This section concerns the share of As replaced by Bi needed for the volume per atom of CsAsF6 (R-3) to reach 18.002 Å³, within a tolerance of 0.090 Å³. I ran r2SCAN calculations in VASP at successive settings. Calculations can be carried out only at the following settings: 0, 33.3, 66.7 and 100 %.

The initial calculation at 0 % resulted in 16.671 Å³. My first run, at an end of the range of settings, fell short of the target. With every remaining setting on one side of it, I continued with 33.3 % and obtained 17.402 Å³. A straight line through the last two runs reaches the target at about 61 %. The nearest available setting is 66.7 %, which gave 17.976 Å³. The result agrees with the target within the tolerance, and the search was complete after three runs.